The question was at which strain along [001] under uniaxial stress the volume per atom of ZnCd3Te2Se2 (Cm) would reach 28.931 Å³, within 0.020 Å³, and we answered it with Stillinger-Weber calculations in LAMMPS 22 Jul 2025. Only the settings -3, -2, -1 and 0 % are admissible for the calculations.

To begin with we ran at -1 %, and the result was 29.165 Å³. Since stretching a crystal usually gives it more volume, and our value was too high, we went to -2 % next. It came out at 29.044 Å³. From the last two runs, a linear estimate gave about -2.9 %. We could not run exactly there, so we took -3 % and got 28.923 Å³. So we had hit the target within the tolerance and stopped.